Tuning the minimum optical phonon frequency of Mg2ZnO3 (P-3m1) by strain along [0001] under uniaxial stress

Calculations with PBEsol, carried out in GPAW, are used to find the strain along [0001] under uniaxial stress that brings the minimum optical phonon frequency of Mg2ZnO3 (P-3m1) to 145.77 cm⁻¹, within 0.60 cm⁻¹. The data cover the settings -3, -2, -1 and 0 % and no others.

Starting at 0 % yields 141.65 cm⁻¹. Too low a value at the very first setting, which lies at one end of the range, leaves settings on one side only. Of these, −2 % is tried next and gives 150.13 cm⁻¹. The last two runs, joined by a straight line, point to roughly −1.0 %. −1 % is the closest setting available and yields 145.92 cm⁻¹. That result meets the target of 145.77 cm⁻¹ within the tolerance, so no further runs are needed.